This search looks for the pressure that brings the width of the top valence band of PbTe (rock salt) to 3.1 eV, within 0.1 eV, using PBE in the unnamed plane-wave code. Runs are possible only at -1, 0, 4.5 and 9 GPa.

First run at 0 GPa gives 2.5 eV. That is too low, and one run does not show which way to go, so a second run is made at -1 GPa. It gives 2.4 eV. A straight line through the last two runs reaches the target at about 6.0 GPa. The nearest available setting is 4.5 GPa, which gives 3.1 eV. This is within the tolerance, so the search ends.

Table of these runs, chronological:

| pressure (GPa) | top valence band width (eV) |
|---|---|
| 0 | 2.5 |
| -1 | 2.4 |
| 4.5 | 3.1 |